**Search over pressure for a given mean nearest-neighbour distance of Si2GeN4 (Pm)**

The question is which pressure brings the mean nearest-neighbour distance of Si2GeN4 (Pm) to 1.748 Å, with a tolerance of 0.001 Å. It is answered with PET-OMAD-S calculations in UPET. Results can be obtained for 0, 1.5, 3, 4.5 and 6 GPa, and for no setting in between or beyond.

Starting at 0 GPa, the result is 1.755 Å.

The next run uses 1.5 GPa and gives 1.752 Å. It was chosen because the value so far is too high and pressure usually brings the atoms closer together.

The last two runs define a straight line that meets the target at about 3.5 GPa. Running at the nearest available setting, 3 GPa, gives 1.748 Å.

This meets the target within the tolerance. The search ends after three runs.